Searching among crystals that contain lead for a given effective hole mass

Among 10 crystals that contain lead, the aim was to find one with an effective hole mass of 0.452 mₑ, within 0.030 mₑ. Each candidate was calculated separately with PBE+D3(BJ) in VASP. The following table gives the band gap of the candidates, which had been calculated earlier.

```
candidate,band gap (eV)
Nb2PbBi2O9 (I4/mmm),1.3
SnPbP2 (R3m),0.5
SnPb3I8 (P2/m),2.0
SiPbN2 (P3m1),0.8
MgPb3I8 (P2/m),2.4
ZnPbTeSe (R3m),0.6
SiPbC2 (P6_3mc),0.3
ZnPbI4 (P3m1),1.4
SiGePb2C4 (P3m1),0.3
TiPbI3Cl3 (P3),1.2
```

For crystals that contain lead, earlier results had shown that a larger band gap mostly went with a larger effective hole mass. The next candidate was chosen with this in mind.

For the first candidate, MgPb3I8, the effective hole mass was 1.015 mₑ.

The value was too high. The next candidate therefore had a smaller band gap: ZnPbI4, with 1.4 eV, which gave 0.801 mₑ.

This was too high, so a crystal with a smaller band gap was chosen next: SiPbN2, whose band gap was 0.8 eV. It gave 0.432 mₑ.

This identified the crystal that had been sought, so no more candidates were checked.